Which of 11 crystals that contain oxygen has a volume per atom of 8.29 Å³, within 0.30 Å³? We calculate the volume per atom with PBEsol in VASP 6.6.1, one candidate at a time.

The table below gives the known mean atomic mass of each candidate.

| candidate | structure | mean atomic mass (u) |
|---|---|---|
| MgFeO2 | C2/m | 28.04 |
| MoPbO4 | I4_1md | 61.19 |
| LaAl2Cu3O6 | C2/m | 39.96 |
| Cu4SeSO2 | P2_1 | 49.65 |
| Sb2POF | P4/nmm | 61.90 |
| VBi2PO8 | I-4 | 52.32 |
| TiSi2O6 | P-3m1 | 22.23 |
| Ba2LiScO4 | P4/mmm | 48.82 |
| BaY2PtO5 | Immm | 65.58 |
| HfSiGeSnO8 | Pm | 43.83 |
| TaGaN2O | C2/m | 58.94 |

Earlier results give us a rule of thumb for crystals that contain oxygen. When the mean atomic mass is higher, the volume per atom is mostly larger too. This guides which candidate we try. Our first calculation is for Ba2LiScO4. It gives 16.88 Å³. We are above the target. So we look for a lower mean atomic mass. TiSi2O6, at 22.23 u, gives 8.34 Å³. The search is over after two runs: this crystal is the one we were looking for.